This section finds the pressure that gives TaAlGe2O6 (Fm-3m) a lattice parameter a of 7.496 Å. The tolerance is 0.004 Å. LDA calculations in GPAW 26.7.0 are used. Runs are possible only at 0, 2, 4, 6 and 8 GPa.

We start at 0 GPa. The result is 7.585 Å. The value so far is too high. Since pressure usually shortens the lattice parameters, the next setting is 4 GPa. It gives 7.539 Å. Drawing a straight line through the last two results gives about 7.7 GPa. At 8 GPa, the nearest setting, the result is 7.497 Å. The value 7.497 Å at 8 GPa meets the target of 7.496 Å. This took three runs.